**Search for a specified maximum zone-centre phonon frequency without LO shift in crystals of space group R3m**

This section identifies which of 10 crystals of space group R3m reaches a maximum zone-centre phonon frequency without LO shift of 778.4 cm⁻¹ to within 20.0 cm⁻¹. Each candidate is calculated in turn with PBEsol in GPAW 26.7.0.

Earlier calculations give the mean nearest-neighbour distance for every candidate, as listed in the following table.

<table>
<tr><th>candidate</th><th>mean nearest-neighbour distance (Å)</th></tr>
<tr><td>Cd2AsI</td><td>2.66</td></tr>
<tr><td>AlInAs2</td><td>2.50</td></tr>
<tr><td>SrTiO3</td><td>2.08</td></tr>
<tr><td>Rb2TeBr3Cl3</td><td>2.84</td></tr>
<tr><td>KBrO3</td><td>1.93</td></tr>
<tr><td>MgZnSeS</td><td>2.38</td></tr>
<tr><td>SiGe3</td><td>2.42</td></tr>
<tr><td>Cd2SeS</td><td>2.55</td></tr>
<tr><td>SiGe</td><td>2.39</td></tr>
<tr><td>KPO3</td><td>1.74</td></tr>
</table>

Among crystals of space group R3m, a larger mean nearest-neighbour distance mostly goes with a lower maximum zone-centre phonon frequency without LO shift, according to earlier results. The search uses this trend. We start with SiGe, which gives 461.7 cm⁻¹. This is below the target, so a crystal with a smaller mean nearest-neighbour distance is next: SrTiO3, with 2.08 Å. It gives 548.0 cm⁻¹. Since the result falls short of the target, the next candidate has a smaller mean nearest-neighbour distance. This is KPO3 (1.74 Å), which gives 1240.7 cm⁻¹. A straight line through the last two results puts the target at a mean nearest-neighbour distance of about 1.97 Å. Of the remaining candidates, KBrO3 comes nearest (1.93 Å), and it gives 767.1 cm⁻¹. This crystal is therefore the one sought, found after four runs.